Which of the crystals of three elements has the wanted maximum zone-centre phonon frequency without LO shift

Among 11 crystals of three elements, one is wanted with a maximum zone-centre phonon frequency without LO shift of 860.33 cm⁻¹, give or take 20.00 cm⁻¹. The maximum zone-centre phonon frequency without LO shift comes from SevenNet-l3i5+D3(BJ) calculations in SevenNet, run for one candidate at a time.

For every candidate, the mean atomic mass is known in advance. Here it is:

| candidate | structure | mean atomic mass (u) |
|---|---|---|
| Si5PbC6 | P3m1 | 35 |
| Y2TeO2 | I4/mmm | 67 |
| ScNbO4 | P-4m2 | 34 |
| Al2SeS | R3m | 41 |
| YAlN2 | C2/m | 36 |
| WMo3S8 | Pm | 61 |
| GdY2N3 | P-3m1 | 63 |
| HfSiC2 | P3m1 | 58 |
| KNbCl6 | F-43m | 43 |
| Hf4SeS7 | P3m1 | 85 |
| ZnSiO3 | Imm2 | 28 |

As a guide, earlier results show that crystals of three elements with a higher mean atomic mass mostly have a lower maximum zone-centre phonon frequency without LO shift. First up is Hf4SeS7, with a result of 353.23 cm⁻¹. Too low. Moving to a lower mean atomic mass, the next choice is Al2SeS (41 u), which yields 551.65 cm⁻¹. The value falls short, so the search turns to ZnSiO3, whose mean atomic mass is lower at 28 u. Its result is 846.33 cm⁻¹. This crystal is within the tolerance, and the search is complete.